At which biaxial strain in the (0001) plane does ZrSiC2 (P6_3mc) have a volume per atom of 13.07 Å³, to within 0.03 Å³? We address this with PET-OMAD-S calculations in UPET 0.3.1. Calculations could be carried out at -3, -2, -1 and 0 % and at no other settings.

We begin at 0 %. The result is 13.24 Å³. The result so far is too high. It is known that stretching a crystal usually gives it more volume. The next run therefore uses −2 %. It gives 12.89 Å³. A straight line through the last two runs reaches the target at about −1.0 %. The nearest available setting is −1 %. It gives 13.07 Å³. The tolerance is met, and the search stops after three runs.

For reference, every run from this screening is given below. The rows follow the order of execution.

<table>
<tr><th>strain (%)</th><th>volume per atom (Å³)</th></tr>
<tr><td>0</td><td>13.24</td></tr>
<tr><td>−2</td><td>12.89</td></tr>
<tr><td>−1</td><td>13.07</td></tr>
</table>